Here we search for the biaxial strain in the (0001) plane that gives HfTi2W3N6 (P3m1) a volume per atom of 10.095 Å³, with a tolerance of 0.030 Å³, by running r2SCAN calculations in VASP. Runs are available at -2, -1, 0, +1 and +2 % and at no other settings.

The first run, at 0 %, gives 10.225 Å³. It helps to recall that stretching a crystal usually gives it more volume. With the value too high, this points us toward -1 %, which gives 10.078 Å³.

This result is close enough to the target, so the search stops after two runs. For the exact value of 10.095 Å³, interpolation between the runs suggests about -0.88 %.